Task: find which of 14 crystals that contain phosphorus has an effective electron mass of 0.474 mₑ, within 0.020 mₑ. The effective electron mass is calculated for one candidate at a time with SCAN in GPAW.

The minimum direct gap of every candidate is known from earlier calculations and is listed below.

| candidate | structure | minimum direct gap (eV) |
|---|---|---|
| Li3P | P6_3/mmc | 2.533 |
| TiCoP | half-Heusler | 2.496 |
| BP | wurtzite | 3.063 |
| GaBAsP | Pmm2 | 0.661 |
| Sc2BeP2S | P-6m2 | 1.506 |
| Al3AsP2 | P3m1 | 2.900 |
| GaBP2 | P3m1 | 1.321 |
| Al2SbP | P-4m2 | 0.955 |
| Na3P | P6_3/mmc | 0.981 |
| KPO3 | R3m | 3.931 |
| LiZnP | half-Heusler | 2.124 |
| CaZn2P2 | P-3m1 | 1.393 |
| VFeP | half-Heusler | 1.331 |
| ScCdPS | R3m | 2.472 |

For crystals that contain phosphorus, the effective electron mass is mostly larger where the minimum direct gap is larger, according to earlier results. The next candidate is chosen on this basis. The search starts with Sc2BeP2S, whose effective electron mass comes out as 0.644 mₑ. Next, with a smaller minimum direct gap: VFeP (1.331 eV), giving 0.468 mₑ. With this crystal the target 0.474 mₑ is met, and the search ends after two runs.